The task is to find, among 14 crystals that contain antimony, one whose volume per atom is 30.692 Å³ within 0.600 Å³. The volume per atom comes from vdW-DF-cx calculations in SIESTA 5.4.2, run for one candidate at a time.

The following list gives the mean atomic mass of each candidate, known in advance.

\begin{tabular}{lrr}
\hline
candidate & structure & mean atomic mass (u) \\
\hline
In3SbTe6 & R3m & 123 \\
CdSb & Pbca & 117 \\
GeBi2Sb2I2 & R-3m & 141 \\
InAg9AuSb & Pm & 117 \\
AlGa2Sb3 & C222\_1 & 89 \\
GeBiSbS4 & I-4m2 & 76 \\
Ga8Sb3As5 & Cm & 81 \\
InNi2Sb & P-6m2 & 88 \\
AlIn2AuSb4 & P-4m2 & 118 \\
Ge2BiSbS5 & R3m & 71 \\
GaIn3Sb2As2 & R3m & 101 \\
YBi2SbS6 & Cm & 82 \\
PbSb2O6 & P-31m & 61 \\
MgCuSb & P6\_3/mmc & 70 \\
\hline
\end{tabular}

For crystals that contain antimony, earlier results link a higher mean atomic mass to a larger volume per atom in most cases. This is used to pick the next candidate. The search begins with Ge2BiSbS5, which gives 23.364 Å³. That is too low, so the next pick has a higher mean atomic mass: GaIn3Sb2As2, with 101 u. It gives 30.823 Å³. That is within the tolerance, so this crystal is the one being looked for.